### Searching among crystals that contain cadmium for a chosen band gap

Which of 12 crystals that contain cadmium has a band gap of 1.7 eV, within 0.2 eV? Calculations with r2SCAN in GPAW, one candidate at a time, can find out. Each candidate comes with a known mean atomic mass, shown in the following table.

```
candidate         structure  mean atomic mass (u)
CdCu2SiTe3Se             Cm                    91
CdCu2SnTeSe3           Amm2                    90
ScCd3              P6_3/mmc                    96
CdPbSe2              P6_3mc                   119
Cd5HgSe3S3             P3m1                    91
MgCdGe         half-Heusler                    70
Sr2CdSi2O7          P-42_1m                    38
MgZnCdSe3              P3m1                    73
MgZn2CdTe2Se2          Cmm2                    85
Rb2CdSeSO6             R-3m                    45
CdP2               P4_32_12                    58
Cd2SeS                 R-3m                    84
```

Earlier results for crystals that contain cadmium show that those with a higher mean atomic mass mostly have a smaller band gap, which helps guide the choice. To begin, Sr2CdSi2O7 is calculated. Its band gap is 4.0 eV. Since the value is above the target, MgZnCdSe3 follows, its mean atomic mass of 73 u being higher. It returns 1.6 eV. This is the crystal the search was looking for, found after two runs.